For AlGa3O6 (Cm), I want the biaxial strain in the (010) plane that puts the minimum direct gap at 2.76 eV, within 0.01 eV. The runs use TPSS in VASP 6.6.1. The geometries used here had been relaxed with PBEsol in advance. The available settings are -1, 0, +1 and +2 %, and I have no runs between them.

I start at 0 %, which gives 2.85 eV.

Too high so far. Since a single run does not fix the direction, I run at +2 % as well and get 2.65 eV.

The last two runs, joined by a straight line, point to about +0.9 %. I take +1 % as the nearest setting and obtain 2.76 eV.

It meets the target of 2.76 eV within the tolerance, so I made no further runs.